### On the band gap of crystals of three elements and the search for a target value

We search 9 crystals of three elements for a band gap of 1.404 eV, allowing a tolerance of 0.200 eV. Each candidate is treated individually with the unnamed plane-wave code at the HSE06+D3(BJ) level. The crystal structures were relaxed beforehand with LDA. The candidates and their known mean atomic mass are listed as follows.

| candidate | structure | mean atomic mass (u) |
|---|---|---|
| ZrTiS4 | P-4m2 | 44.6 |
| ZrHfO4 | P-4m2 | 55.6 |
| TiSiC2 | P3m1 | 25.0 |
| ScAgO2 | P3m1 | 46.2 |
| ZnAl2O4 | spinel | 26.2 |
| InAgO2 | P3m1 | 63.7 |
| GaAlP2 | P3m1 | 39.7 |
| Sc2SeS2 | I-4m2 | 46.6 |
| MgAl2O4 | spinel | 20.3 |

The choice of the next candidate is informed by earlier results for crystals of three elements, in which the band gap tends to be smaller where the mean atomic mass is higher. Calculation of the band gap of ZnAl2O4, the first candidate, gives 6.231 eV. This result is too high, so a crystal with a higher mean atomic mass is chosen next: Sc2SeS2, with a mean atomic mass of 46.6 u. It gives 1.269 eV. With this result, the desired crystal has been found after two runs in total.